The biaxial strain in the (001) plane at which the volume per atom of HfO2 (rutile) reaches 12.2 Å³, within 0.1 Å³, is determined from LDA calculations performed with GPAW 26.7.0. The search was confined to the discrete settings 0, +1.2, +2.4 and +3.6 %.

The search is started at +2.4 %, where 12.6 Å³ is obtained.

Because stretching a crystal usually gives it more volume and the current value was too high, 0 % was chosen for the next run, giving 12.2 Å³.

The tolerance is therefore satisfied, and the search was completed after two runs.